The task is to find a crystal with a volume per atom of 25.436 Å³, within 0.700 Å³. There are 13 crystals of space group R3m to choose from. We calculate them one by one with PBEsol in the unnamed plane-wave code.

The mean atomic mass is already known for every candidate. The table lists it.

| candidate | mean atomic mass (u) |
|---|---|
| Ga2In2SbAs3 | 89.45 |
| Zn3BeSeS3 | 47.54 |
| Li4InAg2Bi | 70.91 |
| Ge5Sn2Pb3 | 122.22 |
| Ga3In4As7 | 85.21 |
| Al2In3Sb5 | 100.72 |
| GaIn3P4 | 67.26 |
| Zr2AuIrSn2 | 134.84 |
| ZnCdSe2 | 83.93 |
| BaMgTi2O6 | 35.34 |
| AlGaCO | 31.18 |
| Co3Ni3Pd | 65.61 |
| AlGa4P4N | 44.38 |

For crystals of space group R3m, earlier results link mean atomic mass and volume per atom. Where the mean atomic mass is higher, the volume per atom is mostly larger too. This helps us pick candidates.

The first candidate is AlGa4P4N. Its volume per atom comes out as 18.122 Å³.

Too low. We need a higher mean atomic mass, so we take Li4InAg2Bi (70.91 u). It gives 17.956 Å³.

Against the rule of thumb, Li4InAg2Bi takes us away from the target. The mean atomic mass is not the only factor. The search continues. Because the last result is too low, the next choice is Al2In3Sb5, a crystal with a higher mean atomic mass (100.72 u). It gives 32.367 Å³.

The straight line through the last two results reaches the target at a mean atomic mass of about 86.38 u, and Ga3In4As7 (85.21 u) is closest among those left. It gives 25.829 Å³.

With this crystal the search is complete.